## Setting the volume per atom of Sb (R-3m) by adjusting the biaxial strain in the (10-10) plane

For Sb (R-3m), I determine with PET-MAD-S 1.6 calculations in UPET the biaxial strain in the (10-10) plane at which the volume per atom comes to 31.125 Å³ within 0.040 Å³. Only the settings -2.25, -1.5, -0.75 and 0 % could be computed, so the answer has to be chosen from among them.

The initial run at 0 % gives a value of 31.684 Å³. At this point my result was too high. It is known that stretching a crystal usually gives it more volume, so the next setting I chose was −0.75 %, and it yielded 31.411 Å³. Following a straight line through the last two runs, the target should lie near −1.54 %. The nearest available setting, −1.5 %, gives 31.124 Å³. The result agrees with 31.125 Å³ within the tolerance, which concluded the search. In total I made three runs.

The table below lists all runs described above, in the order in which I performed them.

```
strain (%)  volume per atom (Å³)
0                         31.684
−0.75                     31.411
−1.5                      31.124
```